Which pressure gives Ti6GaBSb (P-6) the wanted lattice parameter a

Search for Ti6GaBSb (P-6): at what pressure is the lattice parameter a equal to 6.78 Å, within 0.01 Å? Each run is an r2SCAN calculation in VASP. Runs are available only at 0, 4, 8, 12 and 16 GPa.

First run: 0 GPa, giving 6.98 Å. The value is too high, and pressure usually shortens the lattice parameters. So 4 GPa comes next. It gives 6.92 Å. A linear estimate from the last two runs puts the target at about 13.3 GPa. The next run is at 12 GPa, the nearest setting. Result: 6.82 Å. By a straight line through the last two results, the target lies near 15.2 GPa. So the next run is at 16 GPa. It gives 6.78 Å. This meets the target of 6.78 Å. No further runs.